# Screening crystals of space group P-6m2 for a target Debye temperature

Goal: find one of 11 crystals of space group P-6m2 with a Debye temperature of 495.00 K, within 10.00 K. Candidates are calculated one by one with MACE-MPA-0 in MACE. Earlier calculations provide the volume per atom for all candidates, as listed here.

```
candidate  volume per atom (Å³)
Ta2AsP                   16.293
Zr3MoN4                  11.787
TaVBe2Ga2                12.732
InNi3Bi                  16.847
In2Ni3Pd                 16.675
Ga2InCuO4                12.422
LiInO2                   12.847
InAgSn2                  27.068
NbCo6Mo                  11.873
Ni4PtGe                  12.444
Sc5GaN6                  13.101
```

Among crystals of space group P-6m2, a larger volume per atom mostly goes with a lower Debye temperature. Earlier results show this, and the search uses it.

The first candidate is Ni4PtGe. Its Debye temperature comes out as 250.61 K.

The result is below the target. Next is Zr3MoN4, whose volume per atom is smaller, at 11.787 Å³. It gives 587.12 K.

Too high. We pick a candidate with a larger volume per atom, Ga2InCuO4 (12.422 Å³). The result is 423.74 K.

Too low. We pick a candidate with a smaller volume per atom, NbCo6Mo (11.873 Å³). The result is 490.33 K.

This is the one that was looked for. The search stops after four runs.